Searching crystals that contain ruthenium for a given density of states near the Fermi level

Here the aim is to find, among 12 crystals that contain ruthenium, one with a density of states near the Fermi level of 0.338 states/eV per atom, within 0.010 states/eV per atom. The calculations use PBEsol in VASP and cover one candidate at a time. All structures had first been relaxed with LDA. The table below lists the mean atomic mass of each candidate. These values are already known.

| candidate | mean atomic mass (u) |
|---|---|
| Ru2AsS (Pmm2) | 77.28 |
| Ru2PS (Pmm2) | 66.29 |
| Sr2TiRuO6 (P4/mmm) | 42.02 |
| Ca2TiRuO6 (P4/mmm) | 32.51 |
| Al6CuRuMo (I4mm) | 46.94 |
| Al2Ru (antifluorite) | 51.68 |
| Ru2AsO (Pmm2) | 73.27 |
| Ru2SbS (Pmm2) | 88.99 |
| Ru2SN (Pmm2) | 62.05 |
| ScRuGe (P-62m) | 72.89 |
| Ba2TiRuO6 (P4/mmm) | 51.96 |
| Ru2AsSe (Pmm2) | 89.01 |

Earlier results for crystals that contain ruthenium show that those with a higher mean atomic mass mostly have a higher density of states near the Fermi level. This guides the choice. The first calculation is for Al6CuRuMo. Its density of states near the Fermi level is 0.395 states/eV per atom. Since this is too high, Sr2TiRuO6 is chosen next. Its mean atomic mass, 42.02 u, is lower. It gives 0.343 states/eV per atom. So this crystal meets the target of 0.338 states/eV per atom. The search stops.